The target is an elastic constant C12 of 53 GPa, within 2 GPa, and the candidates are 11 crystals of space group P-43m. Calculations with PBEsol in SIESTA are run for one of them at a time.

From earlier calculations we already know the volume per atom of every candidate. They are collected here.

\begin{tabular}{lr}
\hline
candidate & volume per atom (Å³) \\
\hline
Sn3As4 & 27.458 \\
NaLi4Ag3S4 & 17.801 \\
Ge3Sn5 & 30.719 \\
Zn4TeSe3 & 24.295 \\
Cu3PSe4 & 20.578 \\
Si5Ge3 & 21.357 \\
Ge3As4 & 23.291 \\
Ge7C & 20.245 \\
NaAg3I4 & 36.374 \\
NbAu3Se4 & 27.685 \\
Ge3C5 & 10.297 \\
\hline
\end{tabular}

Earlier results for crystals of space group P-43m show that those with a larger volume per atom mostly have a lower elastic constant C12, and this guides the choice.

For NaAg3I4, the first candidate, the elastic constant C12 is 24 GPa. That is too low, so we turn to a crystal with a smaller volume per atom: Ge3Sn5, whose volume per atom is 30.719 Å³. It gives 36 GPa. Treating the last two results as lying on a straight line, we expect the target near a volume per atom of 22.708 Å³. We take Ge3As4, whose volume per atom of 23.291 Å³ is closest, and get 40 GPa. The value falls short, so we go to Ge7C, whose volume per atom of 20.245 Å³ is smaller. We obtain 51 GPa. This is the crystal we were looking for, and the search ends here.